At which share of In replaced by Al does the formation energy of GaIn5Te3Se3 (single layer) reach -0.622 eV/atom, within 0.004 eV/atom? We answer this with r2SCAN calculations in GPAW 26.7.0. Runs are possible only at 0, 20, 60, 80 and 100 %, so the answer is limited to these settings.

The first run, at 20 %, gives -0.566 eV/atom.
Too high, but a single run does not tell us the direction. At 80 % the result is -0.615 eV/atom.
The change was in the right direction but too small. The next run, at 100 %, yields -0.624 eV/atom.
The result is close enough to -0.622 eV/atom, and no further runs are needed.
Between the calculated points, -0.622 eV/atom itself would fall at roughly 95.6 %.